Searching crystals of space group Imm2 for a chosen Debye temperature

This search goes through 13 crystals of space group Imm2 to find one with a Debye temperature of 232 K, within 10 K. Candidates are calculated one by one with MACE-MPA-0, using MACE 0.3.16. From earlier calculations, the mean nearest-neighbour distance of every candidate is already known:

<table>
<tr><th>candidate</th><th>mean nearest-neighbour distance (Å)</th></tr>
<tr><td>GaIn4Sb5</td><td>2.792</td></tr>
<tr><td>AlGa3InSb5</td><td>2.705</td></tr>
<tr><td>Al3In2As3P2</td><td>2.453</td></tr>
<tr><td>Al3Ga2AsP4</td><td>2.390</td></tr>
<tr><td>Mg2Zn2CdTe5</td><td>2.761</td></tr>
<tr><td>Mg2Zn2SiSnO8</td><td>1.896</td></tr>
<tr><td>Mg2Zn2CdO5</td><td>2.021</td></tr>
<tr><td>CoCu3</td><td>2.497</td></tr>
<tr><td>AlIn4AsP4</td><td>2.541</td></tr>
<tr><td>Ti3Al3Co2IrRu3</td><td>2.577</td></tr>
<tr><td>Al3Co</td><td>2.463</td></tr>
<tr><td>CdHg2S3</td><td>2.584</td></tr>
<tr><td>ZnCd4Te5</td><td>2.803</td></tr>
</table>

Among crystals of space group Imm2, a larger mean nearest-neighbour distance mostly goes with a lower Debye temperature, as earlier results show. We use this to choose among the candidates. The first calculation is for Al3In2As3P2 and gives 326 K. Too high. Following the rule of thumb, we pick AlGa3InSb5, with a larger mean nearest-neighbour distance of 2.705 Å. The result is 227 K. The value is within the tolerance. This crystal is therefore the one sought, and the search ends after two runs.